The question for AlInP2 (P-4m2) is at which share of P replaced by As its band gap reaches 1.595 eV, within 0.050 eV. We answer it with PBE calculations in the unnamed code. For this study, runs are limited to 0, 25, 50, 75 and 100 %, with nothing in between.

We start at 100 % and get 0.483 eV.

The starting run used an end-of-range setting, and the result undershot. Only one side is left to try, so 50 % comes next, with a result of 0.893 eV.

The step helped but did not reach the target, so the next run goes further, to 25 %. It comes out at 1.239 eV.

The last step went the right way but not far enough, so we go further, to 0 %. It gives 1.568 eV.

Good enough: it is inside the tolerance band around 1.595 eV, so no further runs are needed.